Aim: to find which of 10 crystals of four elements has a formation energy of -2.10 eV/atom, within 0.08 eV/atom. The formation energy is calculated with PBEsol in Quantum ESPRESSO, one candidate at a time. The table below lists the volume per atom of each candidate, taken from earlier calculations.

| candidate | structure | volume per atom (Å³) |
|---|---|---|
| CuPtIrRu | P4mm | 13.47 |
| ZnHgS2O8 | Pm | 12.01 |
| Na2LiCuTe2 | P-6m2 | 23.74 |
| Zr2Hf4P5C | Cm | 16.72 |
| AlGaHg2O4 | P-3m1 | 12.55 |
| Ga2InAs2P | P3m1 | 23.56 |
| ScGa2BiO6 | R3 | 11.30 |
| BaSrMn2O6 | P-6m2 | 12.85 |
| Al2In5SbAs6 | Imm2 | 27.39 |
| KVCuN2 | P-4m2 | 14.89 |

Within crystals of four elements, the volume per atom and the formation energy have so far tended to rise together, those with a larger volume per atom mostly having a higher formation energy. This informs the selection.

The first candidate is KVCuN2, and its formation energy comes out at -0.36 eV/atom. This is too high, so a crystal with a smaller volume per atom is taken next: ZnHgS2O8, with 12.01 Å³. It gives -1.28 eV/atom. Too high. Moving to a smaller volume per atom, the search takes ScGa2BiO6, whose volume per atom is 11.30 Å³, and obtains -2.12 eV/atom. The crystal sought has thus been found, and the search is complete.